For TiTaAl8Co2 (Imm2), the biaxial strain in the (001) plane is sought at which the maximum atomic spin moment comes to 0.177 μB, within 0.005 μB. Each run is a calculation with PBEsol in GPAW. The set of settings at which calculations were possible is limited to 0, +1, +2 and +3 %.

A first run is made at 0 %, giving 0.210 μB. A value that is too high at an extreme setting leaves only one direction open. Accordingly, +2 % was examined next, and it gave 0.142 μB. A straight line through the preceding two runs meets the target at approximately +1.0 %. Since +1 % is the nearest setting available, the calculation is made there, giving 0.178 μB. The target is thus reached within the tolerance, and the search ends here.

The following table gathers the runs described in this section, listed in the order in which they were performed.

```
strain (%),max. spin moment of an atom (μB)
0,0.210
2,0.142
1,0.178
```